Setting the lattice parameter a of Ta5Ge3Sn3C5 (P3m1) by pressure

The goal is the pressure at which Ta5Ge3Sn3C5 (P3m1) has a lattice parameter a of 3.2895 Å, to within 0.0040 Å. Each run uses rev-vdW-DF2 in VASP 6.6.1. The choice of setting is limited to 0, 2, 4 and 8 GPa.

We start at 8 GPa and get 3.2508 Å. Current value: too low. Because pressure usually shortens the lattice parameters, we move to 2 GPa. Result: 3.3099 Å. Assuming a straight line through the last two runs, the target falls at about 4.1 GPa. The nearest setting, 4 GPa, gives 3.2889 Å. At 4 GPa we have 3.2889 Å, close enough to 3.2895 Å. The search ends after three runs.

The table lists all runs in the order they were made.

```
pressure (GPa)   a (Å)
8               3.2508
2               3.3099
4               3.2889
```